**Search among crystals of space group Im-3m for a target longitudinal speed of sound**

Which of 12 crystals of space group Im-3m has a longitudinal speed of sound of 7.5 km/s, within 0.2 km/s? The longitudinal speed of sound is calculated with PET-MAD-S 1.6 in UPET 0.3.1, one candidate at a time. The volume per atom of every candidate is known from previous calculations and is tabulated as follows.

| candidate | volume per atom (Å³) |
|---|---|
| V3W5 | 14.99 |
| Al4CoRu3 | 12.85 |
| Cs3RbBr4 | 39.39 |
| Cs3RbI4 | 47.48 |
| ZrV3Rh12 | 13.86 |
| Al3GaF12 | 12.07 |
| Cs3RbCl4 | 34.48 |
| MgSc3Ag4 | 19.73 |
| La4MgZn3 | 27.49 |
| La4Mg3Zn | 30.33 |
| Nb3W5 | 16.71 |
| Al4RhRu3 | 13.25 |

Within crystals of space group Im-3m, earlier data show that crystals with a larger volume per atom mostly have a lower longitudinal speed of sound. This is used to direct the search.

For the first candidate, Al3GaF12, the longitudinal speed of sound is found to be 8.4 km/s.

This is too high, so a crystal with a larger volume per atom is taken next: Nb3W5, whose volume per atom is 16.71 Å³. It gives 4.4 km/s.

A linear estimate places the target at a volume per atom of about 13.11 Å³. Among the remaining candidates, Al4RhRu3 is nearest with 13.25 Å³, and its result is 6.6 km/s.

This is too low, so a crystal with a smaller volume per atom is taken next: Al4CoRu3, whose volume per atom is 12.85 Å³. It gives 7.0 km/s.

Status: no match. Wanted volume per atom: between 12.07 Å³ and 12.85 Å³, as inferred from the results so far and the search rule. Untried candidates in that range: none. Closest result: Al4CoRu3, 7.0 km/s.